Sought is the pressure at which Ni8SiGe3 (Imm2) has a lattice parameter b of 9.9223 Å (within 0.0100 Å). Calculations with MACE-MPA-0 in MACE 0.3.16 are used for this. No settings other than 0, 3, 6 and 12 GPa are accessible for the runs.

A starting run at 0 GPa yields 10.1640 Å.

Because pressure usually shortens the lattice parameters, a value that is too high indicates on which side the next setting should lie. The setting 3 GPa was taken and yielded 10.0922 Å.

A straight line through the last two runs reaches the target at about 10.1 GPa. The nearest available setting, 12 GPa, gives 9.9182 Å.

Since the tolerance is satisfied, the search stops at this point, after three runs.